We want the pressure at which the density of LiFeAgTe2 (C2/m) comes to 5.952 g/cm³, give or take 0.040 g/cm³, and we are finding it with PBEsol in VASP 6.6.1. We can carry out the calculations at 0, 1.5, 3 and 6 GPa, and at no other settings.

The first run, at 0 GPa, gives 5.629 g/cm³. Our current value is too low, and pressure raises the density. That tells us which side to search, so the next setting was 3 GPa, giving 6.039 g/cm³. Since the target falls between what we got at 0 GPa and at 3 GPa, the next run is at 1.5 GPa, between the two. The result is 5.842 g/cm³. No setting meets the tolerance. The neighbours 1.5 GPa and 3 GPa bracket the target of 5.952 g/cm³, with 3 GPa nearer at 6.039 g/cm³. Drawing a straight line between their results, we would expect 5.952 g/cm³ at about 2.3 GPa.